**Selecting among crystals of space group R3m that contain bismuth by mean nearest-neighbour distance**

The aim is to find, among 12 crystals of space group R3m that contain bismuth, a crystal whose mean nearest-neighbour distance comes to 3.157 Å within 0.040 Å. The mean nearest-neighbour distance of one candidate at a time is calculated with PBE in VASP 6.6.1. Each candidate's mean atomic mass was already known, and these values are collected below.

| candidate | mean atomic mass (u) |
|---|---|
| AuBiTeSe | 153.1 |
| NaFe4BiO8 | 41.7 |
| Sn5Bi3 | 152.6 |
| BiSb7 | 132.7 |
| Li4CuAgBi2 | 77.1 |
| GaInBiAs | 117.1 |
| InBBi2 | 135.9 |
| MgGeBiP | 84.2 |
| AlBiO3 | 56.8 |
| InCu2BiSb2 | 115.7 |
| K4ZnBiAs | 72.2 |
| Ga6BiPO14 | 40.1 |

The choice of candidates followed a trend seen in earlier results for crystals of space group R3m that contain bismuth, where a higher mean atomic mass mostly comes with a larger mean nearest-neighbour distance.

The search starts with InCu2BiSb2, whose mean nearest-neighbour distance comes out at 2.772 Å.

The value falls short, so Sn5Bi3 is calculated next, as its mean atomic mass of 152.6 u is higher. This gives 3.162 Å.

With this the search ended, since this crystal meets the target of 3.157 Å, after two runs in total.